We want a crystal with a band gap of 2.466 eV, give or take 0.100 eV, from a set of 11 crystals that contain zirconium. Each candidate gets its own PBE+D2 calculation in Quantum ESPRESSO. The structures come from an earlier relaxation with PBE.

The mean atomic mass of every candidate is already known and listed below.

```
candidate  structure  mean atomic mass (u)
ZrTiO4         I-4m2                  33.8
ZrTiO4         P-4m2                  33.8
Zr4ZnAg         Cmmm                  89.7
Sr2ZrTiO6     P4/mmm                  41.0
ZrNb2H4       I4_1/a                  40.2
ZrSiO4         F-43m                  30.6
ZrV2H4        I4_1/a                  28.2
Ca2ZrTiO6     P4/mmm                  31.5
ZrSiO4          P2/c                  30.6
ZrTiO4      P2_12_12                  33.8
Zr2Ag         I4/mmm                  96.8
```

We can use a trend seen before in crystals that contain zirconium: a higher mean atomic mass mostly comes with a smaller band gap. It points to the next candidate.

For ZrSiO4 (P2/c), the first candidate, the calculation gives 3.487 eV. The result is too high. We move to Sr2ZrTiO6, whose mean atomic mass is higher at 41.0 u, and get 2.346 eV. The linear estimate is a mean atomic mass of about 39.9 u. ZrNb2H4, whose mean atomic mass is 40.2 u, comes nearest and gives 0.000 eV. This time the mean atomic mass misled, and the result for ZrNb2H4 moved away from the target. The search goes on. Since the result is too low, we turn to Ca2ZrTiO6, which has a lower mean atomic mass (31.5 u). It gives 2.403 eV. This crystal meets the target, and we stop.